The aim is to determine the strain along [001] under uniaxial stress for which SnPbO2 (P4mm) attains a band gap of 0.78 eV, within a tolerance of 0.01 eV. The calculations are carried out in CP2K with PBE+D3. Calculations are available only at the following settings: -2, -1, 0, +1 and +2 %.

The search begins at 0 %, where the result is 0.72 eV.

This is below the target. Since a single run does not show which direction to take, a second run is made at −2 %. It gives 0.66 eV.

A linear estimate based on the last two results places the target near +2.0 %. The closest setting that can be used is +2 %, and it yields 0.78 eV.

With this result inside the tolerance, the search is complete after three runs.